For AlGa3As2P2 (Cm), we search for the strain along [001] under uniaxial stress that brings the volume per atom to 21.40 Å³, accepting any result within 0.02 Å³. All runs use PET-OMat-S+D3(BJ) in UPET 0.3.1. Runs are available at -1.5, -0.75, 0, +0.75 and +1.5 % and at no other settings.

The search opens with a run at 0 %, which gives 21.49 Å³.
The value obtained so far is too high. Since stretching a crystal usually gives it more volume, the next run uses -0.75 %, which gives 21.41 Å³.
The result is close enough to the target of 21.40 Å³, and no further runs are needed.